Task: find which of 10 crystals of space group Cm has a shear modulus of 32.3 GPa, within 1.0 GPa. The shear modulus is calculated for one candidate at a time, with r2SCAN+rVV10 in the unnamed plane-wave code. Earlier runs already give the volume per atom for all candidates. See the table.

```
candidate,volume per atom (Å³)
Al3In3Bi3As2P,29.4
GeSnPb6Se8,30.5
ZnBe3TeSe2S,18.9
Ge7SnTe4,28.7
W2Te3S,24.0
Ge3Sn5Te4,32.7
MgSn3O4,15.9
ZnBe3Te2SeS,20.2
W4Te3S5,21.0
Al3In3Bi3AsP2,28.9
```

For crystals of space group Cm, earlier results show a trend: those with a larger volume per atom mostly have a lower shear modulus. The search uses this.

The first run is on Ge3Sn5Te4. It gives 15.2 GPa. Too low. We choose W2Te3S, with a smaller volume per atom of 24.0 Å³. It gives 32.5 GPa. The target was 32.3 GPa. This crystal meets it, so the search stops.